### Which biaxial strain in the (100) plane gives CsRb (P4/mmm) the volume per atom we want

I search for the biaxial strain in the (100) plane that gives CsRb (P4/mmm) a volume per atom of 107.04 Å³, within 0.30 Å³. The runs use PBE in VASP. The available runs cover 0, +1, +2 and +3 %, with nothing in between.

Starting at 0 %, I get a value of 103.11 Å³. The value so far is too low. Since stretching a crystal usually gives it more volume, I move to +1 %, which gives 104.69 Å³. That is the right direction, but not yet far enough. At +2 %, further on, I get 106.36 Å³. The value moves toward the target without reaching it, so I go on to +3 % and get 108.02 Å³. Although 107.04 Å³ falls between the results for the neighbouring settings +2 % and +3 %, neither of them comes within the tolerance, so the search ends without a match. Of the two, +2 % comes closest with 106.36 Å³, and interpolating linearly between them puts the target near +2.4 %.

For reference, this table collects every run from the text above, in the order in which I ran them.

| strain (%) | volume per atom (Å³) |
|---|---|
| 0 | 103.11 |
| 1 | 104.69 |
| 2 | 106.36 |
| 3 | 108.02 |